Among 9 crystals that contain sulfur, we look for one whose formation energy is -0.204 eV/atom, allowing 0.030 eV/atom. Each candidate's formation energy is calculated in turn using PET-MAD-S 1.6+D3(BJ) in UPET 0.3.1. For reference, the table lists the volume per atom of each candidate, taken from earlier calculations.

```json
[
  {"candidate": "Sb4Te2Se3S", "structure": "Cm", "volume per atom (Å³)": 28.603},
  {"candidate": "MoSnS4", "structure": "I-4", "volume per atom (Å³)": 27.493},
  {"candidate": "Li2GaInS4", "structure": "I-42m", "volume per atom (Å³)": 20.740},
  {"candidate": "Ga4TeSe2S", "structure": "P3m1", "volume per atom (Å³)": 24.953},
  {"candidate": "Zn3SeS2", "structure": "P3m1", "volume per atom (Å³)": 20.275},
  {"candidate": "Hg3SeS2", "structure": "R3", "volume per atom (Å³)": 26.857},
  {"candidate": "Cu2SiS3", "structure": "Cmc2_1", "volume per atom (Å³)": 17.159},
  {"candidate": "GaInAu2S4", "structure": "I-42m", "volume per atom (Å³)": 22.186},
  {"candidate": "Zn4Se3S", "structure": "Pm", "volume per atom (Å³)": 21.591}
]
```

To decide which candidate to try, we rely on earlier results for crystals that contain sulfur, in which those with a larger volume per atom mostly also have a higher formation energy.

1. The first candidate is GaInAu2S4, whose formation energy comes out at -0.450 eV/atom.
2. As this falls short, the next choice is Ga4TeSe2S, whose volume per atom of 24.953 Å³ is larger, and its result is -0.625 eV/atom.
3. This goes against the rule of thumb, since Ga4TeSe2S lands further from the target. Other things than the volume per atom matter too, and the search carries on. Since the result is below the target, we turn to a crystal with a larger volume per atom, namely MoSnS4 (27.493 Å³). It gives -0.412 eV/atom.
4. That is too low, so the next candidate should have a larger volume per atom: Sb4Te2Se3S, with 28.603 Å³, which gives -0.221 eV/atom.

The search is thus finished after four runs, since this crystal is the one we set out to find.